Goal: a Fermi velocity of 5.64 ×10⁵ m/s for PtIrW2 (Pmm2), within 0.02 ×10⁵ m/s, by choosing the biaxial strain in the (100) plane. Method: r2SCAN, run in VASP 6.6.1. Runs are available only at -2.25, -1.5, -0.75 and 0 %.

The search starts at −1.5 %, which gives 5.42 ×10⁵ m/s.

This value is too low. One run does not show which way to go. So a second run is made at −0.75 %, and it gives 5.56 ×10⁵ m/s.

Draw a straight line through the last two results. It meets the target near −0.32 %. We run the nearest setting, 0 %, and get 5.64 ×10⁵ m/s.

The target was 5.64 ×10⁵ m/s. This result lies within the tolerance, so we stop after three runs.